**Finding the share of H replaced by F at which TiH2 (fluorite) reaches a target lattice parameter a**

For TiH2 (fluorite), the aim is to find the share of H replaced by F at which the lattice parameter a comes to 4.47 Å, within 0.02 Å, using SevenNet-0 calculations in SevenNet. Only the settings 0, 12.5, 62.5, 87.5 and 100 % were available for the runs.

A first run is made at 62.5 % and gives 4.81 Å.

Since the value is too high and one run alone cannot show the direction, a second run follows at 12.5 %, giving 4.47 Å. With this value inside the tolerance, the search is complete after two runs.